## Searching among films with (0001) faces for a wanted electron affinity

In this part I wanted to find out which of 10 films with (0001) faces has an electron affinity of 5.009 eV, within 0.100 eV. I calculated the electron affinity for one candidate at a time with LDA in CP2K. The atomic positions and cell shapes come from a relaxation that I had done before with PBE. The table below lists the band gap of each candidate, taken from earlier calculations.

```
candidate         crystal structure                    film  band gap (eV)
La2O3(0001)                   P-3m1                   6.2 Å            3.7
Cu3AgO2(0001)                  R-3m                  12.5 Å            0.8
TiZnO3(0001)                    R-3                  18.8 Å            3.0
In2O3(0001)                    R-3c                   4.9 Å            1.1
ScInO3(0001)                    R-3                  19.4 Å            2.7
Ti3Se4(0001)                 P6_3/m                   5.3 Å            0.2
Ge3N4(0001)                  P6_3/m                   7.8 Å            0.6
Y2O3(0001)                     R-3c                  15.2 Å            2.5
Si15As2N18(0001)                  –  7 Å, As at the surface            1.2
Si15Sb2N18(0001)                  –  7 Å, Sb at the surface            1.5
```

For films with (0001) faces, earlier results suggest that the electron affinity is mostly smaller when the band gap is larger. I used this rule to pick candidates.

I started with ScInO3(0001), which gave 3.822 eV. Because the result was too low, I looked for a smaller band gap and chose Si15Sb2N18(0001) at 1.5 eV. I got 4.027 eV. The value was too low. I therefore picked Ge3N4(0001), with a smaller band gap of 0.6 eV, and got 5.621 eV. A straight line through the last two results puts the target at a band gap of about 0.9 eV. Of the candidates left, Cu3AgO2(0001) (0.8 eV) comes nearest, and it gave 5.066 eV. This crystal matches the target of 5.009 eV within the tolerance, which ended my search.